Matching a wanted effective electron mass within crystals of space group P1

Here the goal is an effective electron mass of 0.519 mₑ, to within 0.020 mₑ, among 10 crystals of space group P1. I did the calculations one by one with r2SCAN in the unnamed plane-wave code.

From earlier calculations I already had the band gap of each candidate:

```
candidate,band gap (eV)
LaYSiGeO7,4.99
GeSnSeS3,2.33
ZnCd8Hg3Se10S2,0.67
AlAgSiTe3Se,1.73
Ga3In2AsN4,0.59
Si3SnSe7S,2.27
Cs3KTl4O4,1.73
Zn4Cd8Te4Se3S5,1.16
Cs4GeSnI7Cl5,0.85
Al4Ga4Si3GeO20,4.47
```

I chose the next candidate using a trend from earlier results: for crystals of space group P1, a larger band gap mostly means a larger effective electron mass. The first candidate is Al4Ga4Si3GeO20, and its effective electron mass comes out as 0.419 mₑ. The value is too low, so LaYSiGeO7 is tried next for its larger band gap of 4.99 eV. It gives 0.510 mₑ. This crystal is the one I was searching for.